**A target elastic constant C11 among crystals that contain cadmium**

This search runs through 16 crystals that contain cadmium one by one. It stops at an elastic constant C11 of 80 GPa, within 5 GPa. All calculations use PET-OMat-S in UPET 0.3.1.

Earlier calculations supply the mean nearest-neighbour distance for each candidate. The table below gives them.

```
candidate    structure  mean nearest-neighbour distance (Å)
Mg3CdO4           P3m1                                2.015
Mn2CdSb          P-6m2                                2.760
CdPbSe2         P6_3mc                                2.753
Zn2Cd4Se3S3       P3m1                                2.513
CdNi2Pb          P-6m2                                2.654
CdPbTeSe          P3m1                                2.856
CdNiTeSe           R3m                                2.474
ZnCdIN             R3m                                2.475
In2CdS4         spinel                                2.595
Mg2BeCd2Te5        R3m                                2.721
MgCd2HgS4        I-42m                                2.511
Mg3Cd3SeS5        P3m1                                2.517
MgCd7Se8          P3m1                                2.669
LiY3Cd2Pd2        R-3m                                2.889
CdRuP2             R3m                                2.322
Cd2SbBr           R-3m                                3.018
```

Among crystals that contain cadmium, a larger mean nearest-neighbour distance mostly goes with a lower elastic constant C11. Earlier results show this. The choice of candidate follows it. The search starts with MgCd7Se8. The result is 68 GPa. Too low. In2CdS4, with a smaller mean nearest-neighbour distance of 2.595 Å, comes next. It yields 78 GPa. This is the crystal sought. The search ends after two runs.